The question was at which biaxial strain in the (0001) plane the Fermi velocity of IrRu (P-3m1) reaches 5.336 ×10⁵ m/s, within 0.009 ×10⁵ m/s. It was answered by calculations with PBEsol in VASP 6.6.1. The answer has to be looked for among -3, -2, -1 and 0 %, since runs are possible at these settings only.

The first run, at 0 %, gave 5.232 ×10⁵ m/s. Since the first run already used an extreme setting and its value came out too low, the search could only continue in one direction. The next run was made at −1 %, which gave 5.282 ×10⁵ m/s. The last two runs, joined by a straight line, reach the target at about −2.1 %. The run at −2 %, the nearest available setting, gave 5.341 ×10⁵ m/s. The target of 5.336 ×10⁵ m/s is met within the tolerance, so no further runs were needed.